Among 11 crystals of space group R-3m, we look for one whose degree of spin polarisation near the Fermi level is 76.4 %, give or take 2.0 %, using PBEsol in SIESTA to calculate one candidate after another. These calculations start from structures that had already been relaxed with PBE. What is known in advance is the mean atomic mass of each candidate, given in the following table.

```
candidate  mean atomic mass (u)
CoRh                      80.92
Co2Au3                   141.76
NiAu                     127.83
ZnNi4                     60.03
Al4Co                     33.37
FePd                      81.13
Co2Cu3                    61.70
Co3Pd                     70.80
Cr4MoN5                   37.40
CoPd                      82.68
FeNi2Pt                   92.08
```

Within crystals of space group R-3m, earlier results link a higher mean atomic mass to a higher degree of spin polarisation near the Fermi level in most cases. That link steers the choice.

1. Calculated first, CoRh yields a degree of spin polarisation near the Fermi level of 30.9 %.
2. The result lies below the target. We move to a crystal with a higher mean atomic mass, Co2Au3 (141.76 u), and get 75.5 %.

This crystal meets the target, and the search stops here.